Finding the thickness of a film with (100) faces that gives TiO2 (P4_2/mnm) a chosen ionisation energy

At which thickness of a film with (100) faces does the ionisation energy of TiO2 (P4_2/mnm) reach 7.87 eV, within 0.02 eV? Calculations with optB86b-vdW in VASP answer this. Structure relaxation was done earlier, with PBEsol. Runs can be made at 4.6, 6.9, 9.2 and 11.5 Å only.

The first run, at 6.9 Å, gives 7.98 eV.
The value is too high. With only one run, the direction is unclear. A run at 4.6 Å gives 8.17 eV.
The value moved away from the target. So 11.5 Å, in the other direction, is tried next. It gives 7.81 eV.
The runs at 6.9 Å and 11.5 Å enclose the target. The next run, at 9.2 Å, gives 7.87 eV.
The value is within the tolerance of the target, so the search stopped.